To find which of 14 crystals of three elements has an effective hole mass of 1.237 mₑ within 0.060 mₑ, I calculated the candidates one by one with PBEsol in CP2K. The structures used here are those obtained from an earlier relaxation with PBE. Earlier calculations provide the minimum direct gap for each candidate, as listed in the following table.

| candidate | minimum direct gap (eV) |
|---|---|
| Zr2Sn3O10 (Cmmm) | 2.02 |
| ZrSiO4 (C2) | 4.66 |
| ScNbO4 (P-4m2) | 2.04 |
| InAu7O4 (C2/m) | 0.52 |
| Zr5SnN8 (R-3m) | 1.21 |
| Al4SbAs3 (Cm) | 0.91 |
| Si2GeN4 (Pm) | 3.58 |
| ScNbO4 (Cmmm) | 2.12 |
| HfPbO3 (I4/m) | 2.31 |
| YAlN2 (C2/m) | 2.02 |
| HfGeO4 (I4_1md) | 1.70 |
| Zn4PbS5 (I-4m2) | 1.52 |
| TaAl3O7 (Cmmm) | 1.47 |
| NaAu7O4 (C2/m) | 0.46 |

For crystals of three elements, earlier calculations show that the effective hole mass mostly rises with the minimum direct gap: a larger minimum direct gap usually comes with a larger effective hole mass. This guided my choice.

1. The first candidate is YAlN2, whose effective hole mass comes out as 1.030 mₑ.
2. To raise the result, I turned to HfPbO3, which has a larger minimum direct gap of 2.31 eV. Its result is 1.218 mₑ.

This crystal is therefore the one I was looking for.